Searching among films with (11-20) faces that contain phosphorus for a crystal with a chosen electron affinity

Which of 15 films with (11-20) faces that contain phosphorus reaches an electron affinity of 3.724 eV, within 0.030 eV? To answer this, the electron affinity is computed with HSEsol in VASP 6.6.1 for one candidate at a time. A prior relaxation with PBEsol provided the crystal structures on which these calculations are based. Earlier calculations already provide the band gap for every candidate, and these values are collected in the following table.

```
candidate,crystal structure,film,band gap (eV)
AlInP2(11-20),R3m,8.0 Å,2.052
In4AsP3(11-20),–,"10 Å, As at the surface",1.509
In3SbAsP(11-20),P3m1,8.7 Å,1.507
Ga3SbAsP(11-20),P3m1,4.1 Å,2.087
Ga2In2AsPN2(11-20),–,"7 Å, P at the surface",0.375
GaInBP3(11-20),P3m1,3.7 Å,2.344
In20Sb2As3P15(11-20),–,"10 Å, Sb at the surface",1.449
Al2AsP(11-20),R3m,7.9 Å,1.861
Al2InP3(11-20),P3m1,4.0 Å,2.807
In3As2P(11-20),P3m1,8.5 Å,1.638
Ga2AsP(11-20),R3m,7.8 Å,1.684
AlIn2P2N(11-20),P3m1,7.7 Å,1.603
Al5As2P3(11-20),R3m,3.9 Å,2.789
Mg3P2(11-20),P-3m1,6.2 Å,1.290
Al2SbP(11-20),P3m1,8.2 Å,1.837
```

For films with (11-20) faces that contain phosphorus, a larger band gap has mostly been found together with a smaller electron affinity in earlier results. The search uses this to decide which candidate to calculate next.

Starting the search, Al5As2P3(11-20) is calculated first and gives 3.587 eV.

The result falls short of the target, so the search moves to GaInBP3(11-20), whose band gap of 2.344 eV is smaller. It gives 3.608 eV.

With the last result too low, Ga3SbAsP(11-20) is chosen next for its smaller band gap of 2.087 eV. Its calculation gives 3.572 eV.

Here the rule of thumb fails: Ga3SbAsP(11-20) moves the result away from the target, showing that the band gap alone does not determine it. The workflow continues with another candidate. With the last result too low, Al2SbP(11-20) is chosen next for its smaller band gap of 1.837 eV. Its calculation gives 3.727 eV.

Since the result lies within the tolerance around the target of 3.724 eV, this crystal is the one sought, and the search is complete.